## Finding a target minimum direct gap among crystals of two elements

We search 9 crystals of two elements for a minimum direct gap of 6.50 eV within 0.20 eV, running PBE in GPAW on one candidate after another. Before these runs, PBEsol relaxes each crystal structure. The table below lists the known mean atomic mass of each candidate.

| candidate | structure | mean atomic mass (u) |
|---|---|---|
| Ga2Se3 | P6_122 | 75 |
| CO2 | P3_121 | 15 |
| NaC | I4_1/acd | 18 |
| SiTe2 | I-42d | 94 |
| OsSi | P2_13 | 109 |
| NaF | rock salt | 21 |
| PbF2 | P4_12_12 | 82 |
| Ru2Si3 | P-4c2 | 57 |
| PbBr2 | rutile | 122 |

Earlier results show a trend within crystals of two elements. A higher mean atomic mass mostly comes with a smaller minimum direct gap, which points to the next candidate.

The first candidate is PbBr2, with a minimum direct gap of 2.65 eV. Below target. Next comes Ru2Si3, with a lower mean atomic mass (57 u), and the result is 0.37 eV. The value for Ru2Si3 goes the wrong way despite its mean atomic mass. The rule of thumb has limits, and the search carries on. To raise the value, we pick a crystal with a lower mean atomic mass, CO2 at 15 u. It gives 6.43 eV. That value meets the target, which identifies this crystal and ends the search.